12 crystals of space group R32 are candidates. Target mean nearest-neighbour distance: 2.848 Å, within 0.040 Å. Each is calculated in turn with PBE in GPAW. Each candidate with its known mean atomic mass:

| candidate | mean atomic mass (u) |
|---|---|
| ZrBe5 | 22.7 |
| Hf3W3Bi2 | 188.1 |
| ScAlO3 | 24.0 |
| VCr2N3 | 32.8 |
| Ni3Se2 | 66.8 |
| Zr3Te2S | 93.5 |
| LaIn2BO6 | 47.5 |
| AlGaSe3 | 66.7 |
| Ba3SiGe2Sn3 | 104.6 |
| BaSc2HfO6 | 50.2 |
| LaAl2BiO6 | 49.8 |
| Ba3Al3Si2Ge | 69.1 |

In earlier results for crystals of space group R32, the mean nearest-neighbour distance is mostly larger when the mean atomic mass is higher. This is used to pick candidates.

First candidate: Ba3SiGe2Sn3, mean nearest-neighbour distance 3.036 Å.

The result is too high, so Zr3Te2S follows, its mean atomic mass lower at 93.5 u. Result 2.810 Å.

It is within tolerance, so this is the crystal sought.